In this exercise, the pressure is varied until the band gap of ZrPtSe4 (P2/m) equals 0.279 eV within 0.005 eV. The values are calculated with r2SCAN+D3(BJ) using VASP. Only the settings 0, 0.5, 1, 1.5 and 2 GPa may be used for runs. Intermediate values are not accessible.

The first run, at 2 GPa, gives 0.188 eV. The first run was placed at one end of the range of settings, and its result came out too low. Only settings on one side are left to try, so the search moves to 1 GPa, which gives 0.234 eV.

A linear estimate from the last two results places the target near 0.02 GPa. We therefore run at 0 GPa, the nearest setting available, and obtain 0.281 eV. This value is close enough to 0.279 eV, and the search is complete after three runs.